What pressure puts the volume per atom of NiPt3Si3Ge (Pm) at 13.93 Å³? Within 0.03 Å³ is good enough. We try settings one by one with PBEsol in VASP. Runs are possible at 0, 2.5, 5 and 7.5 GPa. That's the full list.

The first run is at 0 GPa, and it gives 14.46 Å³. Right now we are too high. Here is the physics: pressure lowers the volume per atom. That points to 5 GPa. The result is 14.10 Å³. Draw a straight line through the last two runs. It hits the target at about 7.4 GPa. The nearest setting we can use is 7.5 GPa. There we get 13.93 Å³. Close enough to 13.93 Å³. We can stop.